For 9 crystals of space group P6_3/mmc that contain oxygen, the minimum direct gap is calculated successively with WC in GPAW until one is found with a value of 2.33 eV, within 0.03 eV. The atomic positions and cell shapes were taken from earlier relaxations carried out with PBEsol.

The candidates and their known values of the mean atomic mass are presented in the following table.

```
candidate  mean atomic mass (u)
ScAlO3                     24.0
ScGaO3                     32.5
ScInO3                     41.6
InCuO2                     52.6
GaCuO2                     41.3
CuScO2                     35.1
CsInO2                     69.9
AlCuO2                     30.6
ScAuO2                     68.5
```

For crystals of space group P6_3/mmc that contain oxygen, the minimum direct gap has been found in most cases to decrease as the mean atomic mass increases, which informs the selection of the next candidate.

The initial candidate, ScAuO2, gives a value of 2.04 eV. Since the value falls short of the target, the search turns to a crystal with a lower mean atomic mass, namely InCuO2 (52.6 u). The result is 0.71 eV. For InCuO2, the result moved away from the target in spite of the rule of thumb. Evidently the mean atomic mass is not all that matters, and further candidates are considered. As the result is too low, ScAlO3 is chosen next, its mean atomic mass of 24.0 u being lower. It produces 3.25 eV. A linear estimate based on the last two calculations gives a mean atomic mass of approximately 34.4 u. The search continues with CuScO2, whose mean atomic mass of 35.1 u is the nearest available, and obtains 2.33 eV. With this value the search is complete, as this crystal meets the requirement.